# Searching crystals that contain bromine for a given effective hole mass

Among 10 crystals that contain bromine, one with an effective hole mass of 3.268 mₑ is sought, within 0.100 mₑ. The effective hole mass comes from r2SCAN+rVV10 runs in VASP, one candidate after the other. All geometries come from an earlier relaxation with r2SCAN+D3(BJ).

Known values of the band gap, from earlier calculations:

```
candidate,band gap (eV)
BiBr (C2/m),0.83
SiBr4 (P2_1/c),4.62
Be2Br3Cl (Cm),6.06
WAsBr (P6_3mc),0.78
K2CdBr2F2 (P4/mmm),3.54
SbSBr (Pnma),1.94
SrCaBr4 (P4/nmm),3.58
Be2BrCl3 (Cm),6.58
SrSnBr4 (P4/nmm),2.84
Be4I5Br3 (P1),4.69
```

The choice is guided by earlier results for crystals that contain bromine: where the band gap is larger, the effective hole mass is mostly larger as well. The first candidate is WAsBr, with an effective hole mass of 1.846 mₑ. Below the target. K2CdBr2F2 has a larger band gap, 3.54 eV, and gives 0.953 mₑ. K2CdBr2F2 goes against the rule of thumb: its result lies further from the target. The band gap alone does not decide. The search goes on. Since the value is too low, Be2BrCl3 is tried next for its larger band gap of 6.58 eV. It gives 3.491 mₑ. Linear estimate: a band gap of about 6.31 eV. Nearest remaining candidate: Be2Br3Cl, at 6.06 eV. Result: 3.204 mₑ. This crystal meets the target of 3.268 mₑ, and the search ends after four runs.